This section finds the share of Cu replaced by Au that gives ScCuSi (P-62m) a formation energy of -0.67 eV/atom, within 0.01 eV/atom. All runs used PBE as implemented in VASP 6.6.1. Only 0, 33.3, 66.7 and 100 % are available as settings for the runs.

Starting at 100 %, we obtain -0.76 eV/atom. Since the first run used an extreme setting and came out too low, the search could only continue in one direction. 33.3 % was next and gave -0.70 eV/atom.

We went further in the same direction, to 0 %. This gives -0.67 eV/atom. This meets the target within the tolerance. The search required three runs.